The aim was to find which of 11 crystals that contain zirconium had a maximum zone-centre phonon frequency without LO shift of 248 cm⁻¹, within 10 cm⁻¹. The maximum zone-centre phonon frequency without LO shift was calculated for one candidate at a time with PET-MAD-S 1.6 in UPET 0.3.1.

Each candidate's volume per atom, as obtained in earlier calculations, is given in the following table.

| candidate | structure | volume per atom (Å³) |
|---|---|---|
| ZrTi2TaSi4 | Pmm2 | 15.9 |
| ZrHfSiGe | Pmm2 | 18.4 |
| Zr2GeSn | P3m1 | 24.0 |
| ZrHfTi2Si4 | Pmmm | 16.1 |
| ZrGa3 | I4/mmm | 17.1 |
| Zr5C2N3 | C2/m | 12.5 |
| ZrTiSiGe | Pm | 16.9 |
| ZrNb4N5 | Immm | 11.1 |
| ZrTiN | Cmmm | 14.2 |
| Zr4HfTi3Si8 | Pm | 16.5 |
| MgZrN2 | P3m1 | 12.7 |

For crystals that contain zirconium, earlier results indicated that the maximum zone-centre phonon frequency without LO shift was mostly lower when the volume per atom was larger. Candidates were picked on that basis. First, ZrHfTi2Si4 was calculated. Its maximum zone-centre phonon frequency without LO shift came out as 360 cm⁻¹. Since the value exceeded the target, ZrGa3 was chosen for its larger volume per atom of 17.1 Å³. Its result was 251 cm⁻¹. With this result inside the tolerance, the crystal was identified and no further candidates were examined. The search used two runs.